### Tuning the mean nearest-neighbour distance of Sn2TeSeS2 (P3m1) by biaxial strain in the (0001) plane

Exercise: at which biaxial strain in the (0001) plane does the mean nearest-neighbour distance of Sn2TeSeS2 (P3m1) reach 2.7297 Å, within 0.0020 Å? Calculations with LDA in SIESTA answer this. We may compute the crystal at -2, -1, 0, +1 and +2 % and at no other setting.

At 0 %, the first run gives 2.7096 Å.
Because stretching a crystal usually moves its atoms apart, a result that is too low calls for +2 % next. It gives 2.7301 Å.
This lies within the tolerance, so the search ends after two runs.
By interpolating between runs, the value 2.7297 Å itself falls at about +1.96 %.